The question here is which of 8 films that contain scandium has an electron affinity of 1.3 eV, within 0.1 eV. The electron affinity is calculated one candidate at a time with HSE03 in VASP 6.6.1. A separate method, r2SCAN, was used to relax the crystal structures before these calculations were made.

The table below lists the band gap of each candidate, taken from earlier calculations.

| candidate | crystal structure | film | band gap (eV) |
|---|---|---|---|
| Sc5InN6(100) | C2/m | 14.3 Å | 1.0 |
| ScOF(010) | P2_1/c | 5.1 Å | 3.3 |
| YScN2(010) | C2/m | 5.0 Å | 0.4 |
| Sc3InN4(100) | I4/mmm | 9.0 Å | 2.2 |
| ScGaN2(11-20) | P3m1 | 10.1 Å | 2.7 |
| Sc4AlN5(010) | Immm | 6.7 Å | 1.3 |
| ScCuTe2(11-20) | P3m1 | 8.5 Å | 1.6 |
| Sc3AlN4(010) | C2/m | 7.7 Å | 1.5 |

Earlier results for films that contain scandium show that those with a larger band gap mostly have a lower value of the electron affinity. This was used to guide the choice of candidates.

The first calculation is for YScN2(010) and gives 2.6 eV. This is too high, so the next candidate has a larger band gap: Sc3InN4(100), with 2.2 eV. It gives 2.2 eV. Since the result is above the target, a crystal with a larger band gap is chosen next. This is ScOF(010), whose band gap is 3.3 eV, and it gives 1.3 eV. This matches the target of 1.3 eV within the tolerance, so the search among the crystals ends here.